The task is to find which of 12 crystals of space group Imm2 has a mean nearest-neighbour distance of 2.1697 Å, give or take 0.0200 Å. Each candidate is calculated in turn with MACE-MPA-0, using MACE 0.3.16.

To guide the choice, the table below gives the mean atomic mass of each candidate, which is known in advance.

```
candidate    mean atomic mass (u)
YSc3InN5                       41
NbPtSe2S2                      85
KYPdO3                         47
HfTiCrN3                       53
Zn7Se6S                        69
AlBi3O6                        75
Ba3In2Te3O3                    97
Hf2Ti3C2N3                     57
Zn6SnO7                        44
ZnHg2Te3                      142
Hf2TaC                        137
CoNiPdSi6                      44
```

Earlier results for crystals of space group Imm2 show that those with a higher mean atomic mass mostly have a larger mean nearest-neighbour distance as well. This trend guides the choice among the candidates. Starting with ZnHg2Te3, we find a mean nearest-neighbour distance of 2.7531 Å. To bring the value down toward the target, we take KYPdO3, with a lower mean atomic mass of 47 u. Its result is 2.1628 Å. The target of 2.1697 Å has now been reached closely enough, and this crystal ends the search after two runs.